At what biaxial strain in the (001) plane does the band gap of Li2Se (antifluorite) come to 3.695 eV, within 0.005 eV? To find out, we ran HSE06@PBE calculations in GPAW 26.7.0 at several settings. The geometries were taken from an earlier relaxation with PBEsol. Runs are only possible at the following settings: 0, +0.5, +1 and +1.5 %.

A first run at 0 % comes out at 3.785 eV. The first run used the setting at the very end of the range, and its result came out too high. That leaves only the settings on one side of it, so the next run used +0.5 %, which gave 3.754 eV.

Drawing a straight line through the last two results puts the target near +1.45 %, so we run at +1.5 %, the closest setting available, and get 3.695 eV. With that, the result sits within the tolerance of the target, and the search closes after three runs.